## Finding the pressure at which TiNbO4 (I-4m2) reaches a target density

Goal: find the pressure that gives TiNbO4 (I-4m2) a density of 4.74 g/cm³, to within 0.02 g/cm³. Method: PBEsol in VASP 6.6.1. The setting is limited to a fixed set. It can take 0, 2.5, 5 and 7.5 GPa, and nothing in between.

At 0 GPa, the first run gives 4.67 g/cm³.

So far the value is too low. Physics helps here: pressure raises the density. The next run therefore uses 5 GPa and gives 4.89 g/cm³.

From the last two runs, a linear estimate gives about 1.6 GPa. The closest setting we can use is 2.5 GPa. This gives 4.75 g/cm³.

The result lies within the tolerance, so the search is over.